Which of 15 crystals of three elements has a minimum direct gap of 5.677 eV, within 0.200 eV? To find out, we calculate the minimum direct gap with r2SCANh in VASP 6.6.1, one candidate at a time. Keep in mind that a different method, PBEsol, was used to relax the crystal structures before these calculations were done.

To guide the search, we can use the mean atomic mass of each candidate, which is already known and given in the table.

```
candidate              mean atomic mass (u)
AgHF2 (R-3m)                           36.7
Al2GaN3 (P3m1)                         27.6
Al2SbAs (P3m1)                         62.7
Ga3AlN4 (P3m1)                         36.5
ZrGeO4 (Pc)                            38.0
TiSi2O6 (C2)                           22.2
CaCrO4 (I4_1/amd)                      26.0
SrTeO3 (P2_1/m)                        52.6
CaWO4 (I4_1/amd)                       48.0
InCuO2 (P6_3/mmc)                      52.6
ZrNiSn (half-Heusler)                  89.5
MgZnTe2 (P3m1)                         86.2
RbLaSe2 (R-3m)                         95.6
HgCdSe2 (Cm)                          117.7
ScInN2 (P-6m2)                         46.9
```

To choose among the candidates, we relied on a trend seen in earlier results for crystals of three elements: a higher mean atomic mass mostly goes with a smaller minimum direct gap.

The calculation for Ga3AlN4, the first candidate, gives 3.545 eV. Since we are below the target, we look for a lower mean atomic mass. For TiSi2O6 it is 22.2 u, and the result is 5.749 eV. This crystal is therefore the one we set out to find, with 5.677 eV as the target, and no further candidates needed checking.